ScMn3Fe3Sn6 (P6mm): finding the biaxial strain in the (0001) plane that gives the wanted volume per atom

At what biaxial strain in the (0001) plane does the volume per atom of ScMn3Fe3Sn6 (P6mm) reach 17.14 Å³, within 0.03 Å³? We answer this with PBE calculations in VASP. Pick from -0.75, 0, +0.75 and +1.5 %. Those are the only settings we can run.

Our first setting is 0 %. It gives 17.37 Å³. With the value too high, we look to what we know: stretching a crystal usually gives it more volume. This points to −0.75 %, which gives 17.16 Å³. Good, that is within the tolerance. No more runs are needed.